Which of 8 crystals that contain boron has a minimum direct gap of 4.97 eV, within 0.10 eV? The minimum direct gap is calculated for one candidate at a time with LDA in VASP.

The candidates and their volumes per atom from earlier calculations are listed in the table.

```
candidate    structure  volume per atom (Å³)
B2CS             I-42d                  8.56
AlB2N3          P6_3mc                  7.26
B2AsP               Pm                 12.36
AlB5N6           P-6m2                  9.53
BAs        zinc blende                 13.38
Al2InBP4            Pm                 18.68
GaInBN3           P3m1                 10.53
Al3BSb4          P-4m2                 25.81
```

Earlier results on crystals that contain boron give a trend. Where the volume per atom is larger, the minimum direct gap is mostly smaller. The choice of candidate follows it.

The search starts with GaInBN3, whose minimum direct gap is 0.92 eV.

Since this falls short of the target, the search moves to a smaller volume per atom. AlB2N3 has 7.26 Å³ and gives 4.92 eV.

This crystal meets the target of 4.97 eV. The search stops here.